Using PBEsol in VASP 6.6.1, I searched for the biaxial strain in the (001) plane at which the mean nearest-neighbour distance of SiGeSn2O8 (Immm) equals 1.829 Å, within a tolerance of 0.002 Å. Only the settings -2.25, -1.5, -0.75 and 0 % can be run, and no values in between.

The calculation at 0 %, the first of the series, gave 1.863 Å. It is known that stretching a crystal usually moves its atoms apart. As the value was too high, the next run used -0.75 %, and the result was 1.852 Å. A linear estimate based on the last two runs gives about -2.32 %, so I took the nearest available setting, -2.25 %. It gave 1.829 Å. With this result the target is met within the tolerance, after three runs.